To find the strain along [0001] under uniaxial stress at which LiHO (R3m) has a mean nearest-neighbour distance of 1.2797 Å within 0.0008 Å, runs at several settings are calculated with r2SCAN in the unnamed code. Calculations are available only at -4.5, -3, -1.5 and 0 %.

A first run at 0 % yields 1.2911 Å. So far the value is too high. It is known that stretching a crystal usually moves its atoms apart, and this points to -3 % as the next setting. The calculation there gives 1.2796 Å. This meets the target of 1.2797 Å within the tolerance, which ends the search. An interpolation between runs places exactly 1.2797 Å at about -2.97 %.